I need the biaxial strain in the (010) plane at which ZrHf2TiO8 (Pm) has a volume per atom of 11.26 Å³, with a tolerance of 0.03 Å³. To find it I ran PBEsol calculations in VASP at several settings. Runs are available only at 0, +1.5, +3 and +4.5 %.

A first calculation at 0 % yields 11.03 Å³. Status: the value is too low. From physics, stretching a crystal usually gives it more volume. I therefore ran +3 % next, which returned 11.47 Å³. A linear estimate from the last two points puts the target near +1.6 %. I ran the closest setting, +1.5 %, and got 11.25 Å³. This is close enough to the target of 11.26 Å³, and the search ends after three runs.